The question here is at which biaxial strain in the (0001) plane the band gap of AlGaB2N4 (P3m1) reaches 2.03 eV, within 0.07 eV. We answer it with PBEsol calculations in Quantum ESPRESSO 7.5. Only a fixed set of settings is available for runs, namely -4.5, -3, -1.5 and 0 %.

We start at −4.5 % and get 1.47 eV. With the first run at one end of the range and its value too low, the remaining choices all lie on one side. Running −1.5 % gives 2.49 eV. A linear estimate from the last two runs gives about −2.9 %. The nearest setting we can use is −3 %, and it gives 2.02 eV. The target of 2.03 eV is met within the tolerance, and the search ends here.